At which thickness of a film with (010) faces does the band gap of Li2Ga2Se3S (Cm) reach 1.38 eV, within 0.06 eV? Calculations with PBE+D3 in CP2K answer this. The structures used here had first been relaxed with PBEsol. Calculations are available only at the following settings: 3.9, 5.9, 7.9 and 9.8 Å.

A first calculation at 9.8 Å yields 1.05 eV. Starting at an extreme setting gave a value below the target. The remaining candidates therefore all lie on one side, and 7.9 Å is tried next. The result is 1.39 eV. That falls within the tolerance, which ends the search. It took two runs in total.